The question addressed here is which of 9 crystals of space group I4mm reaches a Fermi velocity of 13.80 ×10⁵ m/s, allowing a deviation of 0.40 ×10⁵ m/s. Candidates were calculated singly with PBEsol in SIESTA.

For each candidate, the volume per atom has already been calculated. These values are collected below.

```
candidate  volume per atom (Å³)
InCuAg                    16.56
VWGe                      14.40
CrAlMo                    13.83
MnAlMo                    13.29
AlCuAg                    14.22
AlCoRu                    12.47
VAlMo                     14.60
AlRhRu                    13.48
SnP                       22.00
```

Within crystals of space group I4mm, the volume per atom and the Fermi velocity have mostly risen together in earlier results, those with a larger volume per atom having a higher Fermi velocity. The next candidate is chosen accordingly.

The value obtained for InCuAg, the starting candidate, is 12.06 ×10⁵ m/s.

As the result falls short of the target, the search moves to a larger volume per atom. The next candidate, SnP (22.00 Å³), yields 13.54 ×10⁵ m/s.

Since the value is within the tolerance, this crystal is identified as the one sought, and no further candidates need to be examined.